Question: which of 8 crystals that contain indium has a mean nearest-neighbour distance of 2.8256 Å, within 0.0300 Å? Mean nearest-neighbour distance was calculated one candidate at a time with PBE in the unnamed plane-wave code. Mean atomic mass is available for all candidates beforehand:

```
candidate	mean atomic mass (u)
Al2In6SbN7 (Cm)	60
Ba3Ca3InBiO2 (P-4m2)	89
In3AsN2 (I-4m2)	75
InB3Sb4 (R3m)	79
Y2ScAl2In3N8 (Cmm2)	46
In6Sb3AsP2 (P31m)	99
ZrHfIn3Au3 (Fmm2)	151
YGa2InN4 (Cm)	50
```

In crystals that contain indium, the mean atomic mass and mean nearest-neighbour distance have mostly moved together in earlier results: a higher mean atomic mass, a larger mean nearest-neighbour distance. That is used to pick the next candidate.

The first run, for YGa2InN4, gives 2.1116 Å. The result is too low. ZrHfIn3Au3, whose mean atomic mass is 151 u and so higher, gives 3.0246 Å. Above target, so the next candidate has a lower mean atomic mass: In6Sb3AsP2 at 99 u. It gives 2.6766 Å. Result after three runs: no hit. Based on the values so far and the search rule, the crystal being sought should have a mean atomic mass between 99 u and 151 u, but none of the untried candidates falls in that range. Closest was In6Sb3AsP2 at 2.6766 Å.